The search looks among 11 crystals that contain sulfur for one with a maximum zone-centre phonon frequency without LO shift of 437 cm⁻¹, to within 9 cm⁻¹. Candidates are calculated one after the other with PBEsol in VASP.

Earlier calculations give the volume per atom of each candidate, as listed below.

| candidate | volume per atom (Å³) |
|---|---|
| HfS2 (Fd-3m) | 22.045 |
| Li2LuBiS4 (C2/m) | 19.814 |
| ZnBe3Se2S2 (R3m) | 16.834 |
| Pt3S4 (Fd-3m) | 17.529 |
| GaCuSeS (Cc) | 19.827 |
| Zn5TeSe3S (Imm2) | 22.785 |
| Sn4SeS3 (Pm-3m) | 24.401 |
| Zn6Te3SeS2 (P31m) | 24.003 |
| LaSc2S4I (P4/mmm) | 29.780 |
| Pb3Se2S (P-3m1) | 27.460 |
| Hg4Se3S (P3m1) | 28.151 |

In earlier results for crystals that contain sulfur, volume per atom and maximum zone-centre phonon frequency without LO shift have mostly moved in opposite directions, a larger volume per atom going with a lower maximum zone-centre phonon frequency without LO shift. This helps decide which candidate to try.

First, HfS2 is calculated. Its maximum zone-centre phonon frequency without LO shift is 330 cm⁻¹. The result is below the target. The next candidate, Pt3S4, has a smaller volume per atom of 17.529 Å³ and gives 436 cm⁻¹. With this result the target is met, and the search among the crystals is complete.